The question was which of these 13 crystals that contain lutetium has a band gap of 3.536 eV, give or take 0.100 eV. I ran the candidates one by one with PBEsol in GPAW.

Below is what earlier calculations give for the formation energy of each candidate.

```
candidate      structure  formation energy (eV/atom)
LuOF                R-3m                      -3.606
Lu4Ag2AuPt          R-3m                      -0.700
Lu2Al8Co          P4/mmm                      -0.459
CsLuSn2O6          I-42m                      -1.974
LuTiB4              Immm                      -0.870
LaLuO3             P-6m2                      -3.262
LuCuAsI             P3m1                      -0.531
LuV2BiO8             I-4                      -2.462
LuScTa2O8             P2                      -3.248
Lu2CoRu5B4          Cmmm                      -0.463
LuPtSb      half-Heusler                      -1.172
Lu3TaO7           C222_1                      -3.403
LuMgZn2          Heusler                      -0.296
```

Among crystals that contain lutetium, a higher formation energy mostly goes with a smaller band gap. That guides the choice here. I started with Lu2Al8Co, which gave 0.000 eV. That falls short. A crystal with a lower formation energy should help, so I ran Lu3TaO7, whose formation energy is -3.403 eV/atom. It gave 3.260 eV. Too low. Next was LuOF, with a lower formation energy of -3.606 eV/atom. The result was 3.486 eV. This one fits, so I stopped here.